Ba2CdSnH8 (P4mm): finding the biaxial strain in the (001) plane that gives a chosen density

The aim here is to find the biaxial strain in the (001) plane that gives Ba2CdSnH8 (P4mm) a density of 5.024 g/cm³, within 0.007 g/cm³. I ran the calculations with PBE+D3(BJ) in VASP. Runs can be done at -3, -2, -1 and 0 % and at no other setting.

My first run was at 0 %. It gave 4.894 g/cm³. The value so far is too low. Since stretching a crystal usually lowers its density, I moved to −2 %, which gave 4.990 g/cm³.

A linear estimate from the last two runs points to about −2.7 %. I used −3 %, the closest available setting, and it gave 5.029 g/cm³. Since this lies within the tolerance, no further runs were needed. The search took three runs in total.